To find the biaxial strain in the (001) plane at which Zn3Hg2Te5 (I-4m2) attains an in-plane stress of -1.7 GPa, within 0.2 GPa, we performed a series of PBEsol calculations with SIESTA 5.4.2. Since runs are possible only at -3, -1.5, +1.5 and +3 %, the answer is restricted to these values.

At +3 %, the initial run gives 1.4 GPa. It is known that more stretching needs more tensile stress. As the current result was too high, this pointed to +1.5 % as the next setting, and the run there gave 0.7 GPa. A straight line through the last two results reaches the target at about -3.6 %. The nearest available setting is -3 %, which gives -1.7 GPa. This is close enough to the target of -1.7 GPa to fall within the tolerance, which ended the search.